Using VASP with PBEsol, we search for the strain along [001] under uniaxial stress giving ZrHf3O8 (Amm2) a band gap of 4.369 eV, within 0.007 eV. Any run has to use one of 0, +1, +2 and +3 %.

A first run at +3 % returns 4.432 eV. Because the first run already sat at one end of the range and came out too high, the search can only move to one side. With +2 %, the result is 4.410 eV.

From a straight line through the two latest results, the target should lie near +0.1 %. The closest setting, 0 %, gives 4.349 eV. The linear estimate from the last two runs is about +0.7 %. At +1 %, the nearest setting available, the result is 4.385 eV. No setting reaches the target. 0 % and +1 % are neighbours, and 4.369 eV lies between their results, yet neither falls within the tolerance. The closest is +1 %, with 4.385 eV, and a straight line between the two results meets the target at about +0.6 %.

The following table gives each run in turn, from first to last.

```
strain (%)  band gap (eV)
3                   4.432
2                   4.410
0                   4.349
1                   4.385
```